## The strain along [010] under uniaxial stress required for a given uniaxial stress of GaInSe2 (I222)

For GaInSe2 (I222), the strain along [010] under uniaxial stress is sought at which the uniaxial stress equals 0.412 GPa, within 0.040 GPa. Calculations with PBEsol, carried out in VASP, provide the answer. Only the settings -1, -0.5, +0.5 and +1 % are accessible to calculation.

Starting at +0.5 %, one obtains 0.202 GPa. The next run uses +1 % and gives 0.402 GPa. This setting was chosen because the value so far was too low, and more stretching needs more tensile stress. It agrees with the target of 0.412 GPa within the tolerance, which concludes the search.